The maximum gap near the Fermi level of aluminium-doped crystals and the search for a given value

The question was which of 10 aluminium-doped crystals has a maximum gap near the Fermi level of 0.83 eV, within 0.10 eV. The maximum gap near the Fermi level had to be calculated with PBEsol in the unnamed plane-wave code for one candidate at a time.

The following table gives the distance to the site's neighbours of the candidates, taken from earlier calculations.

| candidate | crystal structure | defect | mean distance to neighbours (Å) |
|---|---|---|---|
| Si5GeN8 | I-4 | Al-doped, cell of 56 atoms | 1.876 |
| Th2SiGeO8 | I-4m2 | Al-doped, cell of 48 atoms | 1.769 |
| CuBC4N4 | P-43m | Al-doped, cell of 40 atoms | 1.834 |
| Ca4GeN4 | P2_1/c | Al-doped, cell of 36 atoms | 1.920 |
| GaN | wurtzite | Al-doped, cell of 48 atoms | 1.899 |
| BaGeB2O6 | R-3 | Al-doped, cell of 70 atoms | 1.892 |
| Be3P2 | Ia-3 | Al-doped, cell of 40 atoms | 2.332 |
| InCuSiSe4 | I-4 | Al-doped, cell of 35 atoms | 2.400 |
| Si9Ge | R3m | Al-doped, cell of 40 atoms | 2.425 |
| Mg2AsI | P3m1 | Al-doped, −0.75% biaxial strain in the (0001) plane, cell of 36 atoms | 2.422 |

In earlier results for aluminium-doped crystals, the distances to the site's neighbours and maximum gaps near the Fermi level mostly move in opposite directions, a larger distance to the site's neighbours going with a smaller maximum gap near the Fermi level. I used this when choosing among the candidates.

The first calculation, for Al-doped Si9Ge, gave 0.22 eV. That is too low, so I took a crystal with a smaller distance to the site's neighbours next: Al-doped InCuSiSe4, with a distance to the site's neighbours of 2.400 Å. It gave 1.04 eV. The result being too high, the next candidate was Al-doped Mg2AsI, which has a larger distance to the site's neighbours (2.422 Å). It gave 0.81 eV. The search can stop here, as this crystal matches the target value, 0.83 eV.